Searching over the pressure for a target volume per atom in TaNbCN (P3m1)

The task is to find the pressure at which TaNbCN (P3m1) has a volume per atom of 10.533 Å³, within 0.010 Å³. The calculations are carried out with PBEsol in VASP 6.6.1. The set of available settings is limited to 0, 2.5, 5 and 7.5 GPa.

A first run at 7.5 GPa yields 10.455 Å³. The current value is too low, and pressure lowers the volume per atom. This points towards 2.5 GPa, where the result is 10.603 Å³.

A linear estimate from the last two runs puts the target at about 4.9 GPa. The nearest setting we can use is 5 GPa, giving 10.528 Å³. As this falls within the tolerance, we stop the search, having made three runs in total.